# Which of the antimony-doped crystals reaches the wanted change in volume per atom

This section follows a search through 12 antimony-doped crystals for a change in volume per atom of −0.48 %, with a tolerance of 0.10 %, where each candidate was calculated in turn with PBE in Quantum ESPRESSO.

Previous calculations supply the distance to the site's neighbours for all candidates, listed in the table that follows.

\begin{tabular}{lrrr}
\hline
candidate & crystal structure & defect & mean distance to neighbours (Å) \\
\hline
SnSiO4 & C222\_1 & Sb-doped, cell of 24 atoms & 2.01 \\
SiGeSn2 & R3m & Sb-doped, cell of 28 atoms & 2.78 \\
BaCd2TeC & P3m1 & Sb-doped, cell of 30 atoms & 3.20 \\
Pb6Te5Se & C2/m & Sb-doped, cell of 24 atoms & 3.18 \\
Cd3TeSeS & Cm & Sb-doped, cell of 24 atoms & 2.79 \\
ZnSnN2 & R3m & Sb-doped, cell of 28 atoms & 2.07 \\
GeSnTeS & R3m & Sb-doped, cell of 28 atoms & 2.67 \\
PbTe & rock salt & Sb-doped, cell of 32 atoms & 3.19 \\
Si2GeN4 & P1 & Sb-doped, cell of 28 atoms & 2.07 \\
Mg2ZnCdO4 & P4mm & Sb-doped, cell of 32 atoms & 2.33 \\
NaYZnN2 & I4mm & Sb-doped, cell of 25 atoms & 2.04 \\
RhSi & P2\_13 & Sb-doped, cell of 32 atoms & 2.64 \\
\hline
\end{tabular}

Since earlier results for antimony-doped crystals mostly pair a larger distance to the site's neighbours with a smaller change in volume per atom, candidates were chosen with this in mind. Starting with Sb-doped RhSi, the calculation yields 2.37 %. Since the result lies above the target, the next candidate has a larger distance to the site's neighbours. It is Sb-doped BaCd2TeC, at 3.20 Å, and it gives −0.46 %. This is the crystal the search was looking for, so no further candidates were examined.